# Adjustment of biaxial strain in the (0001) plane toward a set maximum zone-centre phonon frequency without LO shift for GaInSbP (P3m1)

The target was a maximum zone-centre phonon frequency without LO shift of 340.39 cm⁻¹ for GaInSbP (P3m1), within 0.90 cm⁻¹, reached by varying the biaxial strain in the (0001) plane. The calculations used LDA in CP2K. Runs were possible only at -2.4, -1.2, 0, +1.2 and +2.4 %.

A first calculation at -1.2 % returned 342.60 cm⁻¹.

Since the result was too high and the direction was not yet known, a run at 0 % was added. It returned 337.86 cm⁻¹. No setting met the tolerance. The target of 340.39 cm⁻¹ lay between the results for -1.2 % and 0 %, two neighbouring settings, but neither result came within the tolerance. The closest was -1.2 %, at 342.60 cm⁻¹. A linear interpolation between the two results reached the target at about -0.6 %.